Search over shear strain between [010] and [001] for FeNi3B4 (Pm): the mean nearest-neighbour distance should come to 1.9391 Å within 0.0009 Å. Calculations: MACE-MPA-0, MACE 0.3.16. The available settings are 0, +1.8, +3.6 and +5.4 %, and no runs can be made at other values.

First run at 0 %: 1.9416 Å.

With the first run at one end of the range and its value too high, there is only one direction left to search. +3.6 % comes next and yields 1.9320 Å.

The results at 0 % and +3.6 % lie on either side of the target. +1.8 % lies between them and gives 1.9385 Å.

This meets the target within the tolerance, and no further runs are needed.